### Searching crystals that contain tellurium for a wanted effective electron mass

We look for a crystal with an effective electron mass of 0.13 mₑ, within 0.01 mₑ. There are 8 crystals that contain tellurium to choose from. Each candidate is calculated on its own, with optB88-vdW in VASP.

Earlier calculations give the band gap of each candidate. The table lists them.

```
candidate   structure  band gap (eV)
Zn4TeSe3        P-43m           0.86
Mg4TeSe3        P-43m           2.13
AlSiTe           R-3m           0.99
NaGa2AgTe4        I-4           0.60
GeBi2Te4         R-3m           0.59
AlInCu2Te4        I-4           0.41
GeBi3SbTe7       P3m1           0.38
Al2CuAgTe4      I-42m           0.50
```

This rule holds for crystals that contain tellurium in earlier results: if the band gap is larger, the effective electron mass is mostly larger too. It guides the search.

1. The first candidate is Mg4TeSe3. The calculation gives 0.21 mₑ.
2. The result is too high, so we go to a smaller band gap. The next candidate is AlSiTe (band gap 0.99 eV). We get 0.39 mₑ.
3. With AlSiTe, we are further from the target than before. The rule of thumb is not exact, and the band gap is not the whole story. We continue. With the value too high, GeBi3SbTe7 follows, with a smaller band gap of 0.38 eV. It yields 0.13 mₑ.

So this crystal is the one we wanted. We stop.